Finding the biaxial strain in the (0001) plane that gives CdCl2 (R-3m) a chosen in-plane stress

The goal is to find the biaxial strain in the (0001) plane that gives CdCl2 (R-3m) an in-plane stress of −0.5 GPa, within 0.1 GPa. Calculations with LDA in CP2K 2026.2 are used for this. Runs are possible only at the following settings: -1.5, -0.75, +0.75 and +1.5 %.

The first run, at +0.75 %, gives 0.5 GPa. So far the result is too high. Since more stretching needs more tensile stress, the next setting should be −1.5 %. The run with −1.5 % gives −1.1 GPa. I drew a straight line through the last two results. It meets the target at about −0.66 %. The nearest setting is −0.75 %, which gives −0.5 GPa. The result matches −0.5 GPa within the tolerance. So the search stops after three runs.